At which pressure does the density of Li2NbBiO6 (P4/m) reach 6.0 g/cm³, within 0.1 g/cm³? You answer this with r2SCAN calculations in the unnamed plane-wave code. For this task, you pick your runs from 0, 4, 8 and 16 GPa and from nothing else.

A first calculation at 0 GPa gives 5.7 g/cm³. So far the result is too low. We know that pressure raises the density. This tells us which side to search, and the next run uses 8 GPa, which gives 6.0 g/cm³. With this result the search is complete.